## Identification of a crystal with a target ionisation energy among films with (100) faces

The aim was to find which of 11 films with (100) faces has an ionisation energy of 6.59 eV to within 0.06 eV. Candidates were calculated one after another with CP2K at the PBE+D3(BJ) level. The atomic positions and cell parameters had been optimized with PBEsol before these calculations were performed.

The following table lists the candidates together with their band gap, taken from earlier calculations.

| candidate | crystal structure | film | band gap (eV) |
|---|---|---|---|
| GaAlN2(100) | Pmn2_1 | 6.3 Å | 2.4 |
| Ga3Sb2As(100) | I-4m2 | 8.4 Å | 0.4 |
| AlInAg2Se4(100) | I-4 | 9.0 Å | 0.6 |
| Al3AsP2(100) | Imm2 | 3.9 Å | 2.2 |
| K2MgCl4(100) | I4/mmm | 4.9 Å | 4.7 |
| AlInO3(100) | C2/m | 18.9 Å | 2.5 |
| Bi2SeO2(100) | I4/mmm | 3.9 Å | 1.6 |
| In5As2P3(100) | I-4m2 | 4.2 Å | 1.7 |
| Mg2Sn3O8(100) | C2/m | 14.8 Å | 2.3 |
| KLaC2O6(100) | Pmn2_1 | 5.1 Å | 3.4 |
| AlGa2P3(100) | I-4m2 | 5.8 Å | 0.4 |

Candidates were selected with the help of earlier results for films with (100) faces, which show that a larger band gap mostly coincides with a higher ionisation energy.

Initially, Al3AsP2(100) was calculated, and its ionisation energy was found to be 6.12 eV. The result lay below the target. Accordingly, a candidate with a larger band gap was selected, namely KLaC2O6(100) (3.4 eV), which gave 5.77 eV. The result for KLaC2O6(100) moved away from the target, contrary to the rule of thumb, which indicates that the band gap is not the only factor. The search was nevertheless continued. Since the value fell short of the target, K2MgCl4(100), with a larger band gap of 4.7 eV, was calculated next, yielding 6.57 eV. Agreement within the tolerance was thereby obtained, and the search among the crystals was ended after three runs.